We want the thickness of a film with (110) faces at which HfSiO4 (I4_1/amd) has a band gap of 4.482 eV, to within 0.030 eV, and we find it with PBE calculations in CP2K 2026.2. Only 4.7, 7, 9.4 and 11.7 Å are available as settings for the runs.

The search opens at 7 Å, with a result of 4.211 eV. Since the result falls short and one run says nothing about the direction, we try 4.7 Å, which gives 3.958 eV. The result moved away from the target, so we turn around and try 9.4 Å, which gives 4.408 eV. This is closer, but not there yet. The next run goes further, to 11.7 Å, and gives 4.495 eV. This meets the target of 4.482 eV within the tolerance, so no further runs are needed. In all, the search took four runs.